The question here is at which biaxial strain in the (001) plane the in-plane stress of V3WTe7Se (Pm) reaches 0.7 GPa, within 0.1 GPa. We answer it with r2SCAN+rVV10 calculations in VASP. For this question the available settings are -1, -0.5, +0.5 and +1 %. Intermediate values cannot be run.

A first run at −1 % yields −1.4 GPa. The result so far is too low, and more stretching needs more tensile stress. On that basis the search continues with −0.5 %, which returns −0.7 GPa. The last two points, joined by a straight line, suggest about +0.50 %. We take the nearest available setting, +0.5 %, which gives 0.7 GPa. That is close enough to the target of 0.7 GPa, and the search stops after three runs.